At which pressure does the density of Rb2SrSnIBr5 (Pmmm) come to 3.805 g/cm³, within 0.020 g/cm³? We settle this by calculations with PBEsol in GPAW 26.7.0. Calculations are available only at the following settings: 0, 0.5, 1 and 2 GPa.

A first calculation at 0 GPa yields 3.636 g/cm³.
With the result too low, we can rely on a simple physical fact: pressure raises the density. The setting that this suggests next is 1 GPa, and it gives 3.811 g/cm³.
Since this agrees with 3.805 g/cm³ within the tolerance, the search is complete after two runs.
If exactly 3.805 g/cm³ is wanted, interpolation between the runs suggests about 0.966 GPa.